### Finding the pressure at which CrSb (NiAs type) reaches a set volume per atom

Aim: find the pressure at which the volume per atom of CrSb (NiAs type) reaches 17.10 Å³, within 0.10 Å³. Calculations with PBEsol in the unnamed code answer this. Runs are possible only at 0, 5, 10 and 15 GPa.

At 0 GPa, the first run gives 19.30 Å³. The value so far is too high. Since pressure lowers the volume per atom, the next setting is 10 GPa. It gives 17.66 Å³. The last two runs define a straight line. It meets the target near 13.4 GPa. The closest setting is 15 GPa, which gives 17.08 Å³. This is within the tolerance. The search ends.